### Search over strain along [001] under uniaxial stress for a specified uniaxial stress of CoNiSi4 (P4/mmm)

This memo sets out a search for the strain along [001] under uniaxial stress giving CoNiSi4 (P4/mmm) a uniaxial stress of 1.01 GPa within 0.20 GPa, using PBE calculations in VASP. Only the settings -2, -1, +1 and +2 % are available for calculation.

Starting at -1 %, the value obtained is -1.13 GPa. The result stands too low, and more stretching needs more tensile stress. On that basis +2 % is chosen next and gives 2.34 GPa. On a linear estimate the target lies at roughly +0.9 %, so the next run was at +1 %. It gives 1.09 GPa. That is close enough to the target, and the search stops at this point.